At which biaxial strain in the (001) plane does the strain normal to the plane of Sr2SnO4 (I4/mmm) reach −0.90 %, within 0.10 %? I answer this with PBE calculations in VASP. The settings I can compute are limited to -1.5, -0.75, +0.75 and +1.5 %.

At −0.75 %, the result is 0.49 %.
The value so far is too high. Since a crystal that is stretched in a plane usually gets thinner across it, I moved to +1.5 %, which gives −0.94 %.
This meets the target within the tolerance, which ends the search after two runs.